To find a crystal with a density of 8.63 g/cm³, within 0.20 g/cm³, among 8 crystals of the CdI2 type, the candidates are calculated successively with revPBE+D4 in GPAW. For each candidate, the mean atomic mass is already available and is listed below.

<table>
<tr><th>candidate</th><th>mean atomic mass (u)</th></tr>
<tr><td>TaSe2</td><td>112.96</td></tr>
<tr><td>TaS2</td><td>81.69</td></tr>
<tr><td>ZrSe2</td><td>83.06</td></tr>
<tr><td>HfS2</td><td>80.87</td></tr>
<tr><td>SnS2</td><td>60.94</td></tr>
<tr><td>PtSe2</td><td>117.67</td></tr>
<tr><td>TiSe2</td><td>68.60</td></tr>
<tr><td>ZrS2</td><td>51.78</td></tr>
</table>

Previous results for crystals of the CdI2 type indicate that the density is mostly higher where the mean atomic mass is higher. This relation informs the selection.

The first calculation, for ZrS2, gives a density of 3.96 g/cm³.

This result is too low, so a crystal with a higher mean atomic mass is taken next: TaSe2, with a mean atomic mass of 112.96 u. It gives 8.90 g/cm³.

The result lies above the target. A candidate with a lower mean atomic mass is therefore selected, namely ZrSe2, at 83.06 u, and its calculation yields 5.63 g/cm³.

The search concluded without a result after three runs. Taken together with the guiding criterion, the computed values indicate a mean atomic mass between 83.06 u and 112.96 u for the sought crystal, but no untried candidate lies within that range. Of the crystals studied, TaSe2 came nearest, with 8.90 g/cm³.